Which of these 8 films with (100) faces has a work function of 4.5 eV, within 0.1 eV? We find out by calculating work function for one candidate after another with PBE in GPAW. Let's start from what we have: the mean nearest-neighbour distance of every candidate, known from earlier calculations.

| candidate | crystal structure | film | mean nearest-neighbour distance (Å) |
|---|---|---|---|
| NbAs2(100) | C2/m | 8.2 Å | 2.64 |
| LaRhSi3(100) | I4mm | 8.6 Å | 2.54 |
| ScCu3(100) | I4/mmm | 3.9 Å | 2.56 |
| RuAs2(100) | Pnnm | 5.5 Å | 2.38 |
| In4CuAg(100) | I422 | 6.9 Å | 2.79 |
| CrFeBP(100) | Pmn2_1 | 5.1 Å | 2.12 |
| Ni2SiGe(100) | P2_1 | 4.7 Å | 2.35 |
| W2SO3(100) | – | 10 Å, S at the surface | 2.01 |

In films with (100) faces, the trend from earlier results is that the work function is mostly smaller where the mean nearest-neighbour distance is larger. We'll let that guide the choice.

We start with CrFeBP(100), and its work function comes out at 4.8 eV. Since the result is above the target, we pick Ni2SiGe(100) with its larger mean nearest-neighbour distance of 2.35 Å. That gives 4.5 eV. This crystal fits, and the search ends after two runs.